## Adjusting biaxial strain in the (0001) plane to reach a given strain normal to the plane in HfSe2 (CdI2 type)

The biaxial strain in the (0001) plane that brings the strain normal to the plane of HfSe2 (CdI2 type) to 0.451 % ± 0.050 % is sought, using PBE+D3(BJ) in VASP. Permitted settings for the runs are -1.5, -0.75, +0.75 and +1.5 %. Intermediate values are not available.

Run 1 is at -0.75 %: 0.279 %.

A crystal that is stretched in a plane usually gets thinner across it. As the value is too low, -1.5 % is the next setting to try. It gives 0.547 %.

Look at -1.5 % and -0.75 %. No other setting lies between them. The target of 0.451 % falls between their results. But both results miss the tolerance. So the search ends with -1.5 % as the closest, at 0.547 %. Drawing a straight line between the two results gives about -1.23 %.